Search for a target effective electron mass among crystals that contain silicon

Calculations with AK13 in VASP determine the effective electron mass of 8 crystals that contain silicon, one at a time, until one comes to 0.290 mₑ, within 0.005 mₑ. The crystal structures were relaxed beforehand with r2SCAN.

Below is the minimum direct gap of each candidate, taken from earlier calculations.

| candidate | minimum direct gap (eV) |
|---|---|
| CdCuAgSiS4 (I-4) | 1.969 |
| CdCu2SiTe3Se (Cm) | 1.039 |
| LiCdAgSiS4 (I-4) | 3.199 |
| CdCu2SiSeS3 (Cm) | 1.814 |
| SiC (R3m) | 4.006 |
| MgSiAsP (I2_12_12_1) | 2.551 |
| CdAgAuSiS4 (I-4) | 1.937 |
| NaCdAgSiS4 (I-4) | 3.216 |

For crystals that contain silicon, earlier results link the minimum direct gap to the effective electron mass: where the minimum direct gap is larger, the effective electron mass is mostly larger. The choice of candidates follows this.

For LiCdAgSiS4, the first candidate, the effective electron mass comes out as 0.439 mₑ.

Too high, so the search moves to a smaller minimum direct gap. CdCu2SiTe3Se, with 1.039 eV, gives 0.293 mₑ.

This is the crystal that was looked for, and the search ends.